Calculations with PBE in the unnamed code are used to find the thickness of a film with (10-10) faces that brings the band gap of GaAs (wurtzite) to 0.9 eV, within 0.1 eV. Calculations can be done at 7, 10.5, 14 and 17.5 Å and at no other setting.

A first calculation at 17.5 Å yields 0.6 eV. A value that is too low at the outermost setting leaves a single direction open. The search therefore continues with 14 Å and obtains 0.7 eV. The last change went the right way without reaching the target. Continuing to 10.5 Å gives 0.9 eV. With this value the target of 0.9 eV is met, and no further run is needed.